Calculations with PBE+SOC, performed in the unnamed code, are used to determine the pressure at which LiNbO2 (P6_3/mmc) attains a lattice parameter c of 10.42 Å, within 0.01 Å. Runs are restricted to the settings 0, 1.5, 3 and 4.5 GPa.

A first calculation at 4.5 GPa gives a value of 10.38 Å.

At this stage the result was too low. It is known that pressure usually shortens the lattice parameters. Accordingly, the search moved to 3 GPa, where the calculated value was 10.42 Å. This satisfies the tolerance. In total the search comprised two runs.